Selection of a crystal with a target band gap from crystals of space group C2/m

Which of 11 crystals of space group C2/m has a band gap of 3.629 eV, within 0.200 eV? The candidates are calculated one by one with LAK in VASP 6.6.1. The crystal structures used here had previously been relaxed with PBE.

The table below lists the candidates together with their mean atomic masses, which are already known.

```
candidate	mean atomic mass (u)
CdSnO3	55.82
FeNi	57.27
LuScO3	53.58
NaZr2BiO6	51.04
ZnSiO3	28.29
La3Re2O10	63.28
YSc2InN4	43.71
TiTa3C4	79.85
TiInN2	47.68
MgSiO3	20.08
Na2GePbS4	56.76
```

The choice is guided by earlier results for crystals of space group C2/m, in which those with a higher mean atomic mass mostly have a smaller band gap.

The search begins with Na2GePbS4, which gives 0.000 eV. With the value too low, ZnSiO3 is chosen next for its lower mean atomic mass of 28.29 u. Its result is 3.456 eV. This crystal is the one looked for, and no further candidates need to be examined.